The task: find the share of Au replaced by Pd that gives CuAuSn2 (R3) a volume per atom of 20.863 Å³, within 0.070 Å³. We use r2SCAN in VASP. Only the settings 0, 33.3, 66.7 and 100 % are available for a run, and the search stays within them.

A first run at 66.7 % returns 19.852 Å³. This is too low, and a single run does not show which way to go. A second run at 0 % gives 20.868 Å³. With this value inside the tolerance, no further run is needed. Between the runs, the value would equal 20.863 Å³ exactly at about 0.3 %.